## Searching crystals of three elements for a target volume per atom

We look for a crystal among 11 crystals of three elements whose volume per atom is 14.93 Å³, to within 0.60 Å³. Candidates are calculated one by one with PBE in VASP 6.6.1.

For all candidates the mean atomic mass is already known. It is listed here.

```
candidate          mean atomic mass (u)
InAg2Sn (P4/mmm)                    112
Li6CS (P-6m2)                        11
Ti2Mn6B5 (R-3m)                      37
BaSrCl4 (Pmmn)                       61
Y2Fe17C (C2/m)                       57
Nd3CoGe2 (Pnma)                     106
Nd2Ga5Fe12 (R-3m)                    69
Nb3V3As2 (R32)                       73
Be3PbO4 (P-62c)                      37
MgZn4S5 (I-4m2)                      45
W3MoC4 (Amm2)                        87
```

We rely on a trend seen in earlier results for crystals of three elements. Those with a higher mean atomic mass mostly have a larger volume per atom.

The first candidate is Be3PbO4, whose volume per atom comes out at 10.62 Å³. The value lies below the target. The next candidate, Y2Fe17C, has a higher mean atomic mass of 57 u and yields 13.02 Å³. A straight line through the last two results puts the target at a mean atomic mass of about 73 u. Of the remaining candidates, Nb3V3As2 comes nearest (73 u), and it gives 15.20 Å³. So this is the crystal that was looked for, and no further candidates need to be checked.